## Tuning the mean nearest-neighbour distance of InB2N3 (single layer) through the strain along the line at right angles to a shortest lattice vector under uniaxial stress

We want to find the strain along the line at right angles to a shortest lattice vector under uniaxial stress at which the mean nearest-neighbour distance of InB2N3 (single layer) reaches 1.559 Å, within 0.001 Å. To answer this, we run LDA calculations in Quantum ESPRESSO 7.5. For this question, results are available only for 0, +0.75, +1.5 and +3 %.

The first run, at 0 %, gives 1.550 Å. We know that stretching a crystal usually moves its atoms apart. With the current value too low, this points to +1.5 % as the next setting, and the run there gives 1.555 Å. A straight line through the last two runs reaches the target at about +2.70 %. The nearest setting available is +3 %, which gives 1.559 Å. The result is within the tolerance of the target value, so no further runs are needed. In total the search took three runs.